# Screening crystals that contain gallium by their minimum direct gap

Our goal is a minimum direct gap of 3.8 eV, within 0.1 eV, and the candidates are 11 crystals that contain gallium. Each is calculated separately with r2SCAN using VASP 6.6.1. The structures used here were not relaxed with the same method but had been relaxed beforehand with PBEsol.

Each candidate's mean atomic mass, known beforehand, appears in the table that follows.

```
candidate,mean atomic mass (u)
GaIn2N3 (Imm2),56.90
Al6GaN7 (R3m),23.55
Ga2CdTe4 (I-4),108.89
GaAlN2 (Pmc2_1),31.18
AlGaO3 (R-3c),28.94
Sc2Al2GaInN6 (C2),34.37
Al2Ga3InN6 (P3m1),38.50
GaIn4Sb5 (Imm2),113.78
Ga2O3 (Cmcm),37.49
GaIn2P3 (Imm2),65.38
AlGaInSb3 (Imm2),96.13
```

Earlier results for crystals that contain gallium show that those with a higher mean atomic mass mostly have a smaller minimum direct gap. This trend guides the choice of which candidate to try next.

For the first candidate, Al2Ga3InN6, the minimum direct gap is found to be 1.4 eV. That result is too low, so a crystal with a lower mean atomic mass comes next: AlGaO3, whose mean atomic mass is 28.94 u. It gives 3.8 eV. This is within the tolerance around the target of 3.8 eV, so the crystal sought has been found.